## Finding the biaxial strain in the (001) plane that gives Ba2IrO4 (I4/mmm) a chosen volume per atom

The aim is to find the biaxial strain in the (001) plane at which the volume per atom of Ba2IrO4 (I4/mmm) reaches 15.31 Å³, within 0.03 Å³. Calculations with HISS+SOC in the unnamed code answer this. The available runs cover the settings -1, 0, +1 and +2 %. No other setting can be run.

A first calculation is made at 0 %. It yields 15.13 Å³. It is known that stretching a crystal usually gives it more volume. With the current value too low, this fixes the side on which the next setting lies. The run at +1 % gave 15.33 Å³. This result lies within the tolerance, so the search ends here. Between the runs, the value 15.31 Å³ is crossed at about +0.90 %, according to interpolation.